Using PBEsol in VASP, I look for the share of Ag replaced by Pd at which the density of Ag (fcc) equals 11.10 g/cm³, within 0.07 g/cm³. You can choose among 0, 25, 50, 75 and 100 %, since these are the settings at which runs can be done.

At 100 %, the first result is 12.17 g/cm³. Too high on the first run, at a setting that cannot be pushed further: so the remaining candidates all lie on one side. The next run uses 75 % and gives 11.83 g/cm³. Drawing a straight line through the last two results, I expect the target near 21 %. I run the closest available setting, 25 %, and get 11.13 g/cm³. That is within the tolerance, which ends the search.